The question is which of 9 crystals of space group Pmm2 has a Young's modulus of 136.54 GPa, within 20.00 GPa. I calculated the Young's modulus for one candidate at a time, with r2SCAN in VASP. I looked up the mean nearest-neighbour distance for each candidate in earlier calculations. The table below lists them.

```
candidate	mean nearest-neighbour distance (Å)
Ga4As3P	2.4092
YZrHf2	3.1838
AlGaIn2Sb4	2.7186
TiWN2	2.1490
MgCdSeS	2.5124
AlGaPN	2.0658
In4SbP2N	2.4067
Hg4TeSe3	2.7022
TiNbN2	2.1784
```

Earlier results tell us something about crystals of space group Pmm2. When the mean nearest-neighbour distance is larger, the Young's modulus is mostly lower. I relied on that.

The first candidate is AlGaPN. Its Young's modulus comes out as 187.73 GPa.

That is too high. So the next candidate has a larger mean nearest-neighbour distance: TiWN2, at 2.1490 Å. It gives 622.54 GPa.

With TiWN2, the rule of thumb failed. Other factors besides mean nearest-neighbour distance matter here. Since the value is too high, I chose YZrHf2, with a mean nearest-neighbour distance of 3.1838 Å, which is larger. The result is 126.95 GPa.

That matches the target of 136.54 GPa. The search ends with this crystal, after three runs.